Which of these 10 crystals that contain gallium reaches a minimum direct gap of 0.673 eV, within 0.030 eV? Candidates are calculated singly with SCAN in GPAW. Structures: relaxed with PBE+D3(BJ) before the calculations reported here. Known beforehand is the mean atomic mass of every candidate:

| candidate | structure | mean atomic mass (u) |
|---|---|---|
| Ga4Te2SeS | Cm | 80.6 |
| GaInSe2 | P6_3mc | 85.6 |
| GaBPN | P-6m2 | 31.4 |
| GaBiCS | R3m | 80.7 |
| GaSe | P6_3/mmc | 74.3 |
| GaTe | R3m | 98.7 |
| GaInTeSe | R3m | 97.8 |
| Ga2SeS | P-6m2 | 62.6 |
| GaSe | P6_3mc | 74.3 |
| Ga3Se2S | Cm | 66.5 |

Use the trend found earlier for crystals that contain gallium: a higher mean atomic mass mostly means a smaller minimum direct gap. Candidate 1 is GaInSe2, which gives 0.732 eV. The result is above the target, so we move to a higher mean atomic mass and take GaInTeSe, at 97.8 u. Result: 0.646 eV. This crystal meets the tolerance and ends the search.